Search over share of Si replaced by Ge for the target lattice parameter c of Si5SnN8 (Pm)

The goal is the share of Si replaced by Ge that brings the lattice parameter c of Si5SnN8 (Pm) to 8.07 Å, with a tolerance of 0.01 Å. The runs use PBEsol in VASP 6.6.1. Our setup supports runs at 0, 40, 60, 80 and 100 % only.

We start at 0 % and obtain 7.87 Å.

An extreme setting gives the first value, and that value is too low. The search therefore continues on the one remaining side with 60 %, which returns 8.07 Å. This value falls within the tolerance, and the search concludes.